Which of the crystals of space group P-6m2 that contain oxygen has the wanted density

Which of 13 crystals of space group P-6m2 that contain oxygen has a density of 6.9 g/cm³, within 0.1 g/cm³? We calculated the density one candidate at a time with LDA in CP2K. The table gives the known mean atomic mass of every candidate.

```
candidate  mean atomic mass (u)
Y2ScAlO6                   34.6
In2CdSnO6                  55.7
CuScO2                     35.1
ZnAl2GeO6                  28.8
ZnIn2SnO6                  51.0
AlGaIn2O6                  42.2
Zr2GeO3                    50.5
Zr2PbO3                    72.9
KCdHCO3                    30.4
Ga2CdSnO6                  46.7
MgCuO2                     30.0
ZnIn2GeO6                  46.4
ScAlBi2O6                  58.6
```

Among crystals of space group P-6m2 that contain oxygen, a higher mean atomic mass has mostly gone with a higher density in earlier results, and this guides which candidate to try.

For Y2ScAlO6, the first candidate, the density is 4.7 g/cm³. As this falls short of the target, we moved to In2CdSnO6, a crystal with a higher mean atomic mass (55.7 u), which gives 6.9 g/cm³. The target, 6.9 g/cm³, is thus matched within the tolerance, and the search ends with this crystal after two runs.